I searched for the biaxial strain in the (001) plane that gives Zr3HfO8 (Pm) a density of 6.57 g/cm³, accepting a deviation of 0.02 g/cm³. All runs used MACE-MPA-0+D3(BJ) with MACE. Calculations can only be run at the following settings: -2.4, -1.2, 0, +1.2 and +2.4 %.

At 0 %, the calculation gives 6.64 g/cm³. At this point the result is too high. It is known that stretching a crystal usually lowers its density, so the search moves to +1.2 %. This gives 6.56 g/cm³.

This lies within the tolerance, so the search ends here. If one interpolates between the runs, a value of exactly 6.57 g/cm³ corresponds to about +1.05 %.